Which of the 11 crystals of three elements has a density of 4.06 g/cm³, to within 0.20 g/cm³? The density is calculated for one candidate at a time with SevenNet-l3i5 in SevenNet. For all candidates, the mean atomic mass is available in advance:

| candidate | structure | mean atomic mass (u) |
|---|---|---|
| LaAlO3 | R-3c | 42.8 |
| Al7Co4Rh3 | P3m1 | 52.4 |
| Hf4Ni7Ge6 | Im-3m | 91.8 |
| Lu2MgO4 | I4/mmm | 62.6 |
| BiSb5As6 | Cm | 105.6 |
| Ni2RuGe | Heusler | 72.8 |
| Sc2AlN3 | Immm | 26.5 |
| La3SnO | Pm-3m | 110.3 |
| AlIn5N6 | Cm | 57.1 |
| In4AsN3 | P3m1 | 72.0 |
| AgAu2N | P4/mmm | 129.0 |

The choice of candidate is guided by earlier results for crystals of three elements: in these, the mean atomic mass and density mostly rise together, so a higher mean atomic mass points to a higher density.

The calculation for Hf4Ni7Ge6, the first candidate, yields a density of 10.79 g/cm³. Since the value is too high, Sc2AlN3 is tried next because of its lower mean atomic mass of 26.5 u. Its result is 4.13 g/cm³. As this falls within the tolerance, the search ends with this crystal after two runs.